The question here is at which biaxial strain in the (0001) plane the density of InSe (R3m) reaches 5.457 g/cm³, within 0.005 g/cm³. I answered it with PBE+D3(BJ) calculations in the unnamed code. Only a fixed set of settings could be run, namely -0.5, 0, +0.5 and +1 %.

A first run at -0.5 % resulted in 5.526 g/cm³. It is known that stretching a crystal usually lowers its density. Because the current value was too high, this pointed to +0.5 % as the next setting, and the run there gave 5.459 g/cm³. With this value inside the tolerance, I ended the search, having made two runs.